# Selecting among films that contain oxygen by electron affinity

The aim here is to find which of 12 films that contain oxygen has an electron affinity of 5.25 eV within 0.10 eV, calculating the electron affinity with MS2 in VASP for one candidate at a time. The geometries were taken from an earlier relaxation with r2SCAN.

The table below lists the band gap of each candidate, as known from earlier calculations.

| candidate | crystal structure | film | band gap (eV) |
|---|---|---|---|
| SiGeO4(010) | Cmmm | 6.1 Å | 3.0 |
| SiO2(100) | P4_12_12 | 5.0 Å | 6.3 |
| PbO2(100) | rutile | 12.5 Å | 0.3 |
| HfSnO4(100) | Cmmm | 10.2 Å | 1.4 |
| GeSnO4(001) | I4_1/a | 5.4 Å | 1.8 |
| MgO(10-10) | wurtzite | 11.4 Å | 3.1 |
| HfO2(001) | Pbca | 5.0 Å | 3.5 |
| YAsO4(110) | I4_1/amd | 5.0 Å | 4.0 |
| ZrGeO4(001) | I4_1/a | 5.3 Å | 4.0 |
| BiPO4(100) | Cmcm | 10.5 Å | 3.4 |
| KAlMo2O8(10-10) | P-3m1 | 9.7 Å | 0.7 |
| TaVO5(010) | P2_1/m | 9.3 Å | 1.4 |

Among films that contain oxygen, a larger band gap has mostly gone along with a smaller electron affinity in earlier results, which served as a guide in this search. Starting with SiO2(100), the calculation yields 2.45 eV. To raise the value, the search moves to a smaller band gap and takes BiPO4(100) (3.4 eV), which gives 4.07 eV. As the result falls short of the target, GeSnO4(001), with a smaller band gap of 1.8 eV, is calculated next and gives 6.19 eV. The two most recent results, joined by a straight line, point to a band gap near 2.5 eV, and SiGeO4(010), with 3.0 eV the closest of those left, gives 5.22 eV. The value is close enough to 5.25 eV to identify this crystal as the one sought, after four runs.